The question here is which of 9 crystals that contain oxygen has a band gap of 2.20 eV, within 0.10 eV, where the band gap is calculated with PBEsol+U in SIESTA 5.4.2 one candidate at a time. The geometries were taken from an earlier relaxation with LDA.

The mean atomic mass is already known for every candidate and is listed below.

\begin{tabular}{lr}
\hline
candidate & mean atomic mass (u) \\
\hline
TaVO5 (Pm) & 45 \\
BaTiO3 (cubic perovskite) & 47 \\
SrTiSeO2 (Pmm2) & 49 \\
Zr2HfTiO8 (Pmm2) & 45 \\
NbInPb2O6 (P4/mmm) & 72 \\
VInPb2O6 (P4/mmm) & 68 \\
TiSnSeO2 (Pmm2) & 56 \\
MgV2O6 (C2/m) & 25 \\
MgVPO6 (Cm) & 22 \\
\hline
\end{tabular}

Among crystals that contain oxygen, a higher mean atomic mass has mostly gone together with a smaller band gap in earlier results. We use this to choose the next candidate. The search begins with SrTiSeO2, at 1.62 eV. Below target. The next choice is Zr2HfTiO8, with a lower mean atomic mass of 45 u. Its result is 3.18 eV. A straight line through the last two results puts the target at a mean atomic mass of about 48 u. Of the remaining candidates, BaTiO3 comes nearest with 47 u, and it gives 2.20 eV. Since the result agrees with the target value, 2.20 eV, within the tolerance, this is the crystal we wanted.